Question: for which biaxial strain in the (0001) plane is the mean nearest-neighbour distance of AlBPN (P-6m2) equal to 1.780 Å, within 0.002 Å? I settle it with calculations at the PET-OMat-S+D3(BJ) level in UPET. The settings available to me are -2.4, -1.6, -0.8 and 0 %, and nothing in between.

At -1.6 % I obtain 1.794 Å.

With the value too high, I use the fact that stretching a crystal usually moves its atoms apart and pick -2.4 % next. This gives 1.779 Å.

With this I have met the target of 1.780 Å after two runs.

Interpolation between the runs places exactly 1.780 Å near -2.347 %.